## Which of the films with (11-20) faces that contain tellurium reaches the wanted ionisation energy

Task: among 11 films with (11-20) faces that contain tellurium, find one whose ionisation energy is 5.63 eV, within 0.04 eV. The ionisation energy comes from PBE calculations in GPAW, done one at a time. The table below gives the band gap of every candidate, taken from earlier calculations.

```
candidate,crystal structure,film,band gap (eV)
Ge2SnTeSe2(11-20),P3m1,6.2 Å,0.7
NaBiTeSe(11-20),R3m,8.7 Å,1.4
CdTe(11-20),wurtzite,9.4 Å,1.6
MgCdTe2(11-20),P3m1,7.0 Å,2.1
Mg2Zn8Te5S5(11-20),–,"8 Å, Te at the surface",2.3
Zn4TeSe2S(11-20),P3m1,4.1 Å,2.8
Hg2TeSe(11-20),P3m1,6.9 Å,1.0
AgSbTe2(11-20),R-3m,4.4 Å,0.8
ZnCdTe2(11-20),R3m,6.8 Å,1.6
GeTe(11-20),R3m,4.2 Å,0.5
SrMgTeSe(11-20),R3m,8.7 Å,1.8
```

Among films with (11-20) faces that contain tellurium, a larger band gap mostly goes with a higher ionisation energy, according to earlier results. The search uses this as a guide.

Ge2SnTeSe2(11-20) is calculated first. The result is 4.86 eV.

That is too low, so the next candidate has a larger band gap: CdTe(11-20), with 1.6 eV. It gives 5.44 eV.

A linear estimate through the last two points gives a band gap of about 1.9 eV. The nearest candidate still untried is SrMgTeSe(11-20), at 1.8 eV, and it gives 4.58 eV.

The rule of thumb fails for SrMgTeSe(11-20), whose result moved away from the target. The band gap is only part of the picture. The search goes on. Since the value is too low, Zn4TeSe2S(11-20) is chosen next for its larger band gap, 2.8 eV. It gives 5.95 eV.

The result is above the target. A crystal with a smaller band gap is next, Mg2Zn8Te5S5(11-20) at 2.3 eV, and it gives 5.60 eV.

This is the crystal the search was aiming for.